Our question: at what pressure does the lattice parameter a of NaLiTa2Ge2O10 (C2) reach 6.2538 Å, within 0.0200 Å? We answer it with PET-OMAD-S calculations in UPET. Keep in mind that we cannot pick any setting we like. Runs exist for 0, 2, 4 and 8 GPa and nothing else.

The first run is at 0 GPa. It gives 6.6108 Å. We are too high at the moment. Recall that pressure usually shortens the lattice parameters. This points us to 2 GPa, which gives 6.4970 Å. From a straight line through the last two results, we expect the target near 6.3 GPa. The nearest setting on offer is 8 GPa. There we get 6.2648 Å. The result lies within the tolerance. The search is over after three runs.